The goal is a density of 12.026 g/cm³ for Hf2Ge (I4/mcm), give or take 0.030 g/cm³. The question is what biaxial strain in the (001) plane gets there. We use PBE calculations in GPAW to find out. Runs were possible at a fixed set of settings only. These were -2, -1, 0, +1 and +2 %.

The first run is at -2 %. It gives 12.531 g/cm³. The current value is too high. Here the physics helps, since stretching a crystal usually lowers its density. The next setting is therefore -1 %. It gives 12.357 g/cm³. A linear estimate puts the target at roughly +0.9 %. We try +1 %, the nearest setting, and get 12.016 g/cm³. This is close enough to the target of 12.026 g/cm³. The search stops after three runs.